Determination of the pressure at which HfTi4N5 (Immm) attains a target lattice parameter b

For HfTi4N5 (Immm), the pressure giving a lattice parameter b of 4.311 Å, with a tolerance of 0.002 Å, was searched for. The calculations were carried out at the PBE level using Quantum ESPRESSO. For this search, computations are limited to the settings 0, 2, 4 and 8 GPa.

A first calculation was made at 0 GPa, yielding 4.322 Å. A value that is too high has been obtained up to this point. Since pressure usually shortens the lattice parameters, the setting 2 GPa is selected next, and the result is 4.311 Å. The target of 4.311 Å is thus met within the tolerance, and the search is ended after two runs.